This entry records a search among 8 crystals of space group Fm-3m that contain oxygen for one with a Debye temperature of 629.79 K, to within 5.00 K. Candidates are calculated one after another using PET-OMAD-S in UPET. The mean atomic mass is already known for every candidate and is listed below.

```
candidate	mean atomic mass (u)
K2TaPO6	38.6
Ba2ZnTeO6	56.4
Ba2TiNbO6	51.1
K2TaSbO6	47.7
Ba2NbAlO6	49.1
Rb2TaNbO6	54.1
WMoO6	47.0
K2TaAsO6	43.0
```

For crystals of space group Fm-3m that contain oxygen, previous results indicate that the Debye temperature is mostly lower when the mean atomic mass is higher. This is used to order the candidates. For K2TaAsO6, the first candidate, the calculation gave 677.28 K. The value lies above the target. The next calculation was for WMoO6, which has a higher mean atomic mass (47.0 u), and the result was 633.17 K. The result matches the target of 629.79 K, so this is the crystal that was looked for. The search took two runs.